# Search for a prescribed longitudinal speed of sound among crystals that contain arsenic

The target is a longitudinal speed of sound of 6.61 km/s within 0.09 km/s. Candidates are 10 crystals that contain arsenic, calculated successively with PET-OMAD-S in UPET. The table gives the known mean atomic mass of every candidate.

| candidate | structure | mean atomic mass (u) |
|---|---|---|
| Zn2GeSnAs4 | Pc | 77.7 |
| Al3GaAs3P | R3m | 50.8 |
| NbAsP | Cm | 66.3 |
| Ca6As2PI3 | C2/m | 66.8 |
| OsAs2 | Pnnm | 113.4 |
| Ga6Sb2AsP3 | C2 | 69.1 |
| AlIn3As2P2 | R3m | 72.9 |
| AlSb3As3P | Pm | 81.0 |
| Al5As2P3 | I-4m2 | 37.8 |
| Al6Sb3AsP2 | Cm | 55.3 |

Earlier results show that crystals that contain arsenic with a higher mean atomic mass mostly have a lower longitudinal speed of sound. The selection follows this trend.

1. The first candidate, NbAsP, gives 6.08 km/s.
2. This is too low, so a crystal with a lower mean atomic mass follows: Al6Sb3AsP2 (55.3 u), giving 5.33 km/s.
3. The result of Al6Sb3AsP2 moved away from the target, against the rule of thumb, so the mean atomic mass is not all that counts. The search continues. Since the value lies below the target, we turn to Al5As2P3, whose mean atomic mass is lower at 37.8 u. It gives 6.66 km/s.

This crystal fulfils the requirement, and the search is complete after three runs.